Calculations with VASP 6.6.1, using PBE+D3(BJ), are employed to determine the biaxial strain in the (100) plane at which the volume per atom of Sn4SeS7 (Cm) equals 22.12 Å³ to within 0.07 Å³. Calculations are, however, available only at -3, -1.5, 0, +1.5 and +3 %, so the answer must be drawn from these settings alone.

A first calculation at 0 % produces 22.93 Å³. −3 % is the setting taken next. The reasoning is straightforward: the value is at present too high, and stretching a crystal usually gives it more volume. At −3 % the calculation gives 22.12 Å³. The result lies within the tolerance, so no further runs are needed.